**Identifying, among crystals that contain oxygen, a crystal of given volume per atom**

The task is to find which of 10 crystals that contain oxygen has a volume per atom of 10.778 Å³, within 0.200 Å³. The volume per atom is calculated for one candidate at a time with SevenNet-l3i5 in SevenNet.

Known values of the mean atomic mass are available for all candidates and are given in the following table.

| candidate | mean atomic mass (u) |
|---|---|
| MgZn2CuO4 (P3m1) | 35.33 |
| TiSnO3 (cubic perovskite) | 42.91 |
| LaTaO4 (I-4m2) | 63.98 |
| WSi2PbO8 (Pmmm) | 47.93 |
| La2AlGaO6 (P4/mmm) | 47.05 |
| ZrSi2SnO8 (Immm) | 32.84 |
| Mg2ScTaO6 (P4/mmm) | 37.05 |
| CaMgMnO4 (I4mm) | 26.19 |
| TeO2 (P4_12_12) | 53.20 |
| SrHfTiPbO6 (I-4) | 61.72 |

For crystals that contain oxygen, earlier results indicate that the volume per atom is mostly larger where the mean atomic mass is higher. This trend is used to select the next candidate.

The search begins with SrHfTiPbO6, which gives 13.191 Å³.

With the value too high, the next choice is WSi2PbO8, whose mean atomic mass of 47.93 u is lower. The calculation gives 10.882 Å³.

This lies within the tolerance, which identifies this crystal as the one sought.